For MnIn2SnTe4 (I-42m), the biaxial strain in the (001) plane is sought at which the in-plane stress equals 0.4 GPa within 0.1 GPa. The search uses PBEsol as implemented in VASP. Only the settings -1.6, -0.8, +0.8 and +1.6 % are available for these runs.

The first run, at −0.8 %, gives −0.3 GPa. The value so far is too low. Since more stretching needs more tensile stress, the next setting lies on the side this indicates, and +0.8 % gives 0.4 GPa. The result is within tolerance, which concludes the search.